## Crystals of three elements screened for a wanted effective hole mass

The aim was to find, among 12 crystals of three elements, a crystal with an effective hole mass of 1.3 mₑ within 0.1 mₑ. Calculations used LDA in SIESTA, one candidate after another.

We list below the minimum direct gap of each candidate. The values come from earlier calculations.

\begin{tabular}{lrr}
\hline
candidate & structure & minimum direct gap (eV) \\
\hline
Sn2IF3 & Cmcm & 2.34 \\
AlGa2N3 & P3m1 & 2.64 \\
Zn3CdO4 & P-43m & 0.47 \\
LiGaS2 & P3m1 & 0.64 \\
GeSb2O6 & P-31m & 1.69 \\
SrZn2P2 & P-3m1 & 0.98 \\
ZnHgS2 & P6\_3mc & 0.48 \\
CuAgBr2 & P3m1 & 0.68 \\
In3AsP2 & Imm2 & 0.35 \\
MgSn3O4 & Pmm2 & 1.76 \\
Si3GeO8 & C2/m & 3.79 \\
LiAu3O2 & R-3m & 1.09 \\
\hline
\end{tabular}

Among crystals of three elements, a larger minimum direct gap mostly goes with a larger effective hole mass, according to earlier results. This trend guided the search. The first candidate is In3AsP2. Its effective hole mass is 0.1 mₑ. To raise the result, we chose AlGa2N3, whose minimum direct gap is larger (2.64 eV). This gives 0.5 mₑ. The value is too low. The next candidate, Si3GeO8, has a larger minimum direct gap of 3.79 eV and gives 1.3 mₑ. This is the crystal that was sought.